At which biaxial strain in the (100) plane does the effective electron mass of FeAsS (P2_1/c) reach 2.49 mₑ, within 0.03 mₑ? I answer this with LDA calculations in VASP. The available settings are -3, -2, -1 and 0 %. I cannot run the calculation at any other value.

Starting at -3 %, I get 2.19 mₑ. Because the first run, at the end of the range, gave a value that was too low, I could only move in one direction. I chose -1 % and obtained 2.51 mₑ. With 2.51 mₑ at -1 %, the target of 2.49 mₑ is reached within tolerance after two runs.